**Selection of a crystal with a specified Young's modulus from crystals that contain niobium**

Among 10 crystals that contain niobium, one with a Young's modulus of 158.5 GPa, within 6.0 GPa, was sought. The Young's modulus was calculated for one candidate at a time with SevenNet at the SevenNet-l3i5 level. From earlier calculations, the following values of volume per atom are available for the candidates.

| candidate | structure | volume per atom (Å³) |
|---|---|---|
| ScNbFe2Mo2 | Imm2 | 15.6 |
| NbAlO4 | P2_12_12 | 10.6 |
| Nb3VO8 | Pmmm | 12.0 |
| NbAlN2 | P-6 | 11.0 |
| Na3Ta2NbO9 | P-3m1 | 12.7 |
| Ta2NbSi6 | C222 | 14.7 |
| Zr2NbCN2 | I4mm | 12.1 |
| Nb5P6 | P6_3/mcm | 16.6 |
| Mg4NbInO8 | I-4 | 14.2 |
| TiNbSi4 | F222 | 14.5 |

For crystals that contain niobium, it was found earlier that the Young's modulus is mostly lower where the volume per atom is larger. This trend is used in selecting candidates. The first candidate was ScNbFe2Mo2, for which a Young's modulus of 107.9 GPa was obtained. The value falls short of the target. Accordingly, Mg4NbInO8, whose volume per atom is smaller at 14.2 Å³, was calculated next and yielded 77.1 GPa. Against expectation, the value for Mg4NbInO8 lies further from the target. Evidently the volume per atom does not determine the outcome alone. The search was continued. A result below the target was obtained, so Nb3VO8 was selected, having a smaller volume per atom of 12.0 Å³. The calculation gave 160.1 GPa. This crystal is therefore the one that was sought, and the search is ended.